This section locates, by PET-OMAD-S calculations in UPET, the biaxial strain in the (100) plane for which the mean nearest-neighbour distance of Ga2O3 (C2/m) equals 1.873 Å within 0.001 Å. Calculations are available only at -2, -1, 0, +1 and +2 %.

A first run at 0 % returns 1.868 Å.

The value so far is too low. Since stretching a crystal usually moves its atoms apart, the next run used +2 %, which gave 1.873 Å. The target of 1.873 Å is thus met within the tolerance, and the search stops here.